What pressure puts the minimum direct gap of CdSnO2 (P4mm) at 1.243 eV? Within 0.005 eV is good enough. We try settings one by one with r2SCAN+rVV10 in VASP. We can't pick any setting we like. We can run at 0, 1, 2 and 3 GPa, and only there.

Start with 0 GPa. It comes out at 1.208 eV. Too low at the extreme setting. So we can drop that end and look only the other way. 2 GPa is next. The result is 1.277 eV. The straight line through the last two results reaches the target near 1.0 GPa. So next is 1 GPa, the closest we have. That gives 1.240 eV. That is close enough to 1.243 eV. The search is done after three runs.

This table collects the runs we just went through, in order.

| pressure (GPa) | minimum direct gap (eV) |
|---|---|
| 0 | 1.208 |
| 2 | 1.277 |
| 1 | 1.240 |